**A target density for In3Ag3Sn2 (Pmm2) and the pressure that yields it**

At which pressure does the density of In3Ag3Sn2 (Pmm2) reach 8.94 g/cm³, within 0.03 g/cm³? We answer this with calculations using PET-OMAD-S in UPET. The calculations can be done only at 0, 1, 2 and 4 GPa.

At 0 GPa, the first run gives 8.43 g/cm³. The last result was too low. The next step follows from the fact that pressure raises the density. We therefore try 1 GPa. The run gives 8.57 g/cm³.

The last two runs give a linear estimate of about 3.6 GPa. The nearest available setting is 4 GPa. There we get 8.94 g/cm³. The value lies within the tolerance. We stop after three runs.